The aim is to find, among 11 elemental crystals, one with a Debye temperature of 207.6 K, within 10.0 K. Candidates are calculated one after the other with LAK in VASP.

Each candidate has a volume per atom from earlier calculations. These are listed below.

| candidate | volume per atom (Å³) |
|---|---|
| Ge (diamond) | 24.3 |
| Ti (fcc) | 18.2 |
| Ni (fcc) | 11.2 |
| Au (fcc) | 19.3 |
| Co (fcc) | 11.6 |
| Ta (bcc) | 19.0 |
| Cr (bcc) | 11.7 |
| Sn (diamond) | 38.1 |
| Mo (bcc) | 16.3 |
| Ru (fcc) | 14.1 |
| Rh (fcc) | 14.5 |

Among elemental crystals, a larger volume per atom has mostly gone with a lower Debye temperature in earlier results. The search uses this as a guide.

1. Run 1: Ge, with a Debye temperature of 369.3 K.
2. The result exceeds the target. Next comes Sn, whose volume per atom is larger at 38.1 Å³. Result: 209.7 K.

This matches 207.6 K within the tolerance. The search ends here.